Problem: find the thickness of a film with (0001) faces for which the minimum direct gap of SiO2 (P3_221) equals 3.841 eV within a tolerance of 0.010 eV. Calculations use PW91 in GPAW. The crystal structures were relaxed beforehand with PBEsol. Consider only 5.4, 7.3, 9.1 and 10.9 Å, since runs at any other setting are not possible here.

Start with 10.9 Å. The result is 3.998 eV.

At the outermost setting the value is too high. The remaining candidates all lie on one side, and the next is 7.3 Å. This run gives 3.846 eV. This meets the target of 3.841 eV within the tolerance. The search ends after two runs.